Which of 9 crystals of space group Amm2 has a band gap of 2.378 eV, to within 0.100 eV? The band gap is calculated for one candidate at a time, with optB86b-vdW in VASP 6.6.1. Before these calculations, all structures were relaxed using rVV10. Each candidate is listed below together with its mean atomic mass, which is known in advance.

| candidate | mean atomic mass (u) |
|---|---|
| AlB3N4 | 14.43 |
| B3SbP4 | 34.76 |
| AlBN2 | 16.45 |
| Al2BN3 | 17.80 |
| WMoSe6 | 94.20 |
| WMoS6 | 59.02 |
| AlB3As4 | 44.89 |
| BSbN2 | 40.15 |
| AlB3P4 | 22.91 |

Earlier results for crystals of space group Amm2 show that those with a higher mean atomic mass mostly have a smaller band gap, and we use this to guide the choice. We start with B3SbP4. Its band gap is calculated to be 0.000 eV. The value lies below the target, and the next choice is therefore AlB3N4, with a lower mean atomic mass of 14.43 u. Its result is 2.446 eV. This crystal meets the requirement, so no further candidates need to be checked.